The question is at which pressure the mean nearest-neighbour distance of BAsO4 (I-4) equals 1.5004 Å, to within 0.0006 Å. It is answered by PBEsol calculations carried out in GPAW. Runs are available only at the following settings: 0, 2.5, 5 and 10 GPa.

At 5 GPa, the calculated value is 1.5060 Å. The current result is too high. It is known that pressure usually brings the atoms closer together. Accordingly, 10 GPa is chosen next. Result: 1.5006 Å. The result agrees with the target of 1.5004 Å within the tolerance. The search is complete after two runs.